This section describes a search among 12 crystals that contain tin for a bulk modulus of 235 GPa, with a tolerance of 6 GPa. Calculations are performed with HSE06 in the unnamed plane-wave code, one candidate at a time. The following table lists the formation energy of every candidate, as known from earlier calculations.

| candidate | structure | formation energy (eV/atom) |
|---|---|---|
| NiAuSnSb | P3m1 | -0.2141 |
| AlCuSn | Ima2 | 0.0064 |
| InNiSn | I4/mmm | -0.1792 |
| Zn2SiSnO6 | R3 | -1.8503 |
| NiAuPdSn | P3m1 | -0.0885 |
| Si3Ge2SnN8 | Pm | -0.4778 |
| Au7Sn | Fm-3m | -0.0093 |
| Ti6AlSnC2 | Fm-3m | -0.6781 |
| Pt7Sn | Fm-3m | -0.2609 |
| CuAg2Sn3 | R-3c | 0.0840 |
| CdSnO3 | R3c | -1.4347 |
| NiAu2Sn | P4/mmm | 0.0012 |

For crystals that contain tin, it is known from earlier results that a higher formation energy is mostly accompanied by a lower bulk modulus. This trend is used to select the next candidate.

The calculation of NiAuSnSb is carried out first and gives 103 GPa.

The last result falls short of the target. A candidate with a lower formation energy is therefore calculated: CdSnO3 (-1.4347 eV/atom), which yields 178 GPa.

A lower formation energy is sought in the next candidate because the last result lies below the target. This leads to Zn2SiSnO6, with -1.8503 eV/atom, which gives 232 GPa.

With this result inside the tolerance, the crystal is identified as the one sought, after three runs.